The question: at which share of Zn replaced by Cd does the lattice parameter a of MgZn2O3 (P3m1) reach 3.286 Å, within 0.010 Å? We answer it with PBEsol calculations in the unnamed code. The setting is limited to a fixed set. It can take 0, 25, 50, 75 and 100 %, and nothing in between.

Starting at 50 % gives 3.344 Å.

The result lies above the target. To see which way to move, we run at 25 %. The value there is 3.284 Å.

The tolerance is met, and no further run is needed.